Using PBEsol in Quantum ESPRESSO, I searched for the biaxial strain in the (0001) plane at which the in-plane stress of RuBiO3 (R3c) equals -5.697 GPa, within a tolerance of 1.000 GPa. Runs are possible only at the following settings: -3, -1.5, +1.5 and +3 %.

The calculation at +1.5 %, the first of the series, gave 5.540 GPa. With the result too high, I relied on the fact that more stretching needs more tensile stress. That points towards -3 %, which gave -10.366 GPa. The last two runs, joined by a straight line, suggest about -1.7 %. At -1.5 %, the nearest setting available, the result was -5.755 GPa. As this is within the tolerance, no further runs were needed. The search took three runs in total.

All runs referred to so far appear in the table below, in the sequence in which they were performed.

| strain (%) | in-plane stress (GPa) |
|---|---|
| 1.5 | 5.540 |
| -3 | -10.366 |
| -1.5 | -5.755 |